Finding the share of V replaced by W at which V (bcc) reaches a target bulk modulus

This workflow looks for the share of V replaced by W that brings the bulk modulus of V (bcc) to 198.19 GPa, allowing a deviation of 6.00 GPa, and answers the question with PBEsol calculations in VASP 6.6.1. The available settings are 0, 25, 50, 75 and 100 %, and runs at any other setting are not possible.

A first calculation at 100 % yields 326.42 GPa. With the starting setting at the edge of what is available and its result above the target, the search can only proceed in one direction. It moves to 50 %, where the calculation returns 265.03 GPa. Since the last change helped but fell short, the setting is pushed further to 25 %. The result there is 228.05 GPa. A straight line through the last two runs reaches the target at about 5 %. The nearest available setting is 0 %, which gives 198.54 GPa. The result is within the tolerance, so the workflow accepts it and stops the search.